Search among 12 crystals that contain manganese for one with a net spin moment per atom of 0.304 μB, with a tolerance of 0.050 μB. The net spin moment per atom of each candidate is calculated in turn, with r2SCAN+rVV10 in VASP 6.6.1. Before these calculations, all crystal structures had been relaxed with LDA. Known densities of states near the Fermi level of the candidates, taken from earlier calculations:

```
candidate           DOS within 0.2 eV of the Fermi level (states/eV per atom)
MnCrAl2 (Heusler)                                                         0.4
MnFeCo3Pd3 (Pmmm)                                                         0.6
MnNiAg2 (P4/mmm)                                                          0.5
MnFe2Ni3 (P4/mmm)                                                         0.6
MnZn2Ni (P4/mmm)                                                          0.5
Ta2MnFe (P4/mmm)                                                          0.6
MnFeCo3Pt3 (Pmmm)                                                         0.7
MnFeCo3Ni3 (Pmmm)                                                         0.7
MnCrGe2 (Heusler)                                                         0.3
MnCrGa2 (Heusler)                                                         0.4
MnAl2Ni (P4/mmm)                                                          0.4
TiMnPb2O6 (P4/mmm)                                                        0.1
```

Within crystals that contain manganese, earlier results mostly pair a higher density of states near the Fermi level with a larger net spin moment per atom. The selection follows this.

1. Starting with MnFe2Ni3, the result is 1.754 μB.
2. The result lies above the target, so the search moves to a lower density of states near the Fermi level. TiMnPb2O6, at 0.1 states/eV per atom, gives 0.304 μB.

That matches the target within tolerance, and the search ends with this crystal.